### Search over biaxial strain in its plane for a target mean nearest-neighbour distance in CuSnO2 (single layer)

Task for CuSnO2 (single layer): tune the biaxial strain in its plane until the mean nearest-neighbour distance hits 2.017 Å, within 0.002 Å. All runs use PBEsol in VASP. The only settings we can calculate are 0, +0.8, +1.6 and +2.4 %.

The run at 0 % gives 1.999 Å.

The current value is too low. Because stretching a crystal usually moves its atoms apart, the search continues with +0.8 % and gets 2.010 Å.

We fit a straight line to the last two runs, which hits the target near +1.31 %. The run at +1.6 %, closest to that, gives 2.021 Å.

The search ends here without a setting that fits. Results for +0.8 % and +1.6 % lie on either side of 2.017 Å, and neither is close enough. Of the two, +1.6 % is closest, giving 2.021 Å. Interpolating linearly between them gives about +1.31 %.

Here are the runs from this entry, in the order they ran.

| strain (%) | mean nearest-neighbour distance (Å) |
|---|---|
| 0 | 1.999 |
| 0.8 | 2.010 |
| 1.6 | 2.021 |